For CoGe (C2/m), the biaxial strain in the (001) plane is varied until the density comes within 0.020 g/cm³ of 7.601 g/cm³, with each setting calculated in CP2K 2026.2 at the PBE level. No setting other than 0, +1.5, +3 and +4.5 % can be used in a run.

The search is started at 0 %, where 8.076 g/cm³ is found. Because stretching a crystal usually lowers its density and the current value is too high, +1.5 % is chosen for the next run. It yields 7.911 g/cm³.

A straight line through the last two runs reaches the target at about +4.3 %. The nearest available setting, +4.5 %, is used next and gives 7.590 g/cm³. This result is accepted as within the tolerance, and the search is concluded.

The runs described in this section are collected below in the sequence in which they were made.

```
strain (%)  density (g/cm³)
0                     8.076
1.5                   7.911
4.5                   7.590
```